Searching crystals of three elements for a given minimum direct gap

This entry searches 10 crystals of three elements for one with a minimum direct gap of 1.0 eV, within 0.1 eV. Each candidate is calculated in turn with PBEsol in ABINIT.

The formation energy of each candidate comes from earlier calculations and is collected in the following table.

| candidate | structure | formation energy (eV/atom) |
|---|---|---|
| Ca2TeSe | P4/nmm | -1.8262 |
| Zn5SeS4 | R3m | -0.7855 |
| Ca3BiCl3 | Pm-3m | -1.8347 |
| Sc5GaN6 | P-6m2 | -1.6784 |
| CuInS2 | P6_3/mmc | -0.3761 |
| ZrHfO4 | R-3m | -3.5204 |
| LiSbS2 | P3m1 | -0.5998 |
| WPbO5 | Pm | -1.5192 |
| LiLuF4 | I4_1/a | -3.7687 |
| AlCuS2 | P6_3/mmc | -0.7277 |

In earlier results for crystals of three elements, the ones with a higher formation energy mostly had a smaller minimum direct gap. This serves as a guide for the search.

1. The first crystal calculated is ZrHfO4. Its minimum direct gap is 3.6 eV.
2. To bring the value down, a crystal with a higher formation energy is needed. Ca3BiCl3, with a formation energy of -1.8347 eV/atom, gives 1.7 eV.
3. From a straight line through the last two points, the target corresponds to a formation energy of roughly -1.2137 eV/atom. Among the remaining crystals, WPbO5 with -1.5192 eV/atom comes closest. It gives 1.0 eV.

WPbO5 comes in at 1.0 eV, which meets the target.